Here is how I searched 8 crystals of four elements for a Debye temperature of 219.6 K, within 9.0 K. The runs used PBE in VASP 6.6.1, one candidate at a time.

Below is what earlier calculations give for the mean nearest-neighbour distance of each candidate.

| candidate | structure | mean nearest-neighbour distance (Å) |
|---|---|---|
| KLaHf2O6 | Fm-3m | 2.2349 |
| GaBSbP | R3m | 2.1555 |
| AlGa2In2P5 | R3m | 2.4271 |
| ScGa2BiO6 | R3 | 2.0218 |
| Sr2TiSnO6 | P4/mmm | 2.1546 |
| Mg4TeSeS2 | P3m1 | 2.5347 |
| Mg4Te2SeS | P3m1 | 2.6219 |
| Be2SiGeAs4 | I-4 | 2.3046 |

For crystals of four elements, earlier results show a clear trend. A larger mean nearest-neighbour distance usually means a lower Debye temperature. So I picked candidates with that in mind. The first run was for Mg4TeSeS2. It gave a Debye temperature of 263.5 K. Too high. Next was Mg4Te2SeS, with a larger mean nearest-neighbour distance of 2.6219 Å. The result was 222.8 K. That matches 219.6 K within the tolerance. This is the one. It took two runs.